I want to find the pressure at which the density of Si2GeO6 (C222) reaches 2.85 g/cm³, within 0.01 g/cm³, using rigid-ion Morse calculations in LAMMPS 22 Jul 2025. My runs have to be done at one of 0, 3, 6 and 12 GPa.

Starting at 0 GPa, I get 2.79 g/cm³.

Result is too low. From physics, pressure raises the density. Next I ran 6 GPa, and it gave 2.91 g/cm³.

By a straight line through the last two results, the target lies at about 3.0 GPa. I ran the nearest setting, 3 GPa, and got 2.85 g/cm³.

Good enough: the result is within tolerance, and I made three runs in total.